Calculations with PBEsol in VASP 6.6.1 are used to find the share of S replaced by Se at which the bulk modulus of PtS (rock salt) equals 163.4 GPa within 1.0 GPa. Only the settings 0, 25, 50, 75 and 100 % are available for calculation, and no values in between can be run.

A first run at 25 % yields 170.8 GPa. Too high, but the direction is not yet clear from a single run. A second run at 75 % gives 158.3 GPa. Drawing a straight line through the last two results puts the target near 55 %. The run at 50 %, the nearest setting, gives 163.5 GPa. This is within the tolerance. The search is complete after three runs.